Target: a volume per atom of 10.220 Å³ for Ni3Si (Cu3Au type), with a tolerance of 0.020 Å³. We vary the pressure and calculate each case with PBEsol in VASP. The settings we can actually compute are 0, 2.5, 5 and 10 GPa, and no others.

We start at 0 GPa and get 10.364 Å³.

We are too high at the moment. We know that pressure lowers the volume per atom. That points to 5 GPa, which gives 10.159 Å³.

Drawing a line through the last two points puts the target near 3.5 GPa. We take 2.5 GPa, the closest option, and get 10.258 Å³.

2.5 GPa and 5 GPa are neighbouring settings, and the target of 10.220 Å³ lies between their results. Neither result is within the tolerance, though. The closer one is 2.5 GPa, at 10.258 Å³. A straight line between the two results reaches 10.220 Å³ at about 3.5 GPa.